At which biaxial strain in the (100) plane does the density of BaCuPbO4 (I4mm) come to 7.84 g/cm³, within 0.01 g/cm³? The search answers this with PET-MAD-S 1.6 calculations in UPET 0.3.1. Calculations are available only at 0, +0.75, +1.5 and +2.25 %.

The first run is at 0 %. It gives 7.99 g/cm³.

A result that is too high calls for a change of setting. The change is chosen because stretching a crystal usually lowers its density. +1.5 % is taken next. It yields 7.84 g/cm³.

The tolerance is met. The search took two runs in total.